This brief records a search for the biaxial strain in the (0001) plane that brings the maximum zone-centre phonon frequency without LO shift of LaAlH6 (R-3m) to 1636 cm⁻¹, to within 2 cm⁻¹, using MACE-MPA-0+D3(BJ) as implemented in MACE 0.3.16. The runs were restricted to -0.5, 0, +0.5 and +1 %, and no other settings can be evaluated.

The run at -0.5 % returns 1672 cm⁻¹. An extreme setting was used for the first run, and the resulting value exceeded the target. The remaining settings all lie on one side of it. Of these, +0.5 % came next and gave 1646 cm⁻¹. From the last two runs, a linear estimate puts the target at approximately +0.88 %. The nearest setting that can be used is +1 %, which gives 1635 cm⁻¹. This lies within the tolerance, and the search ends here.

For reference, every run from the preceding account is given below in the sequence in which it was made.

| strain (%) | max. phonon at Γ, no LO shift (cm⁻¹) |
|---|---|
| -0.5 | 1672 |
| 0.5 | 1646 |
| 1 | 1635 |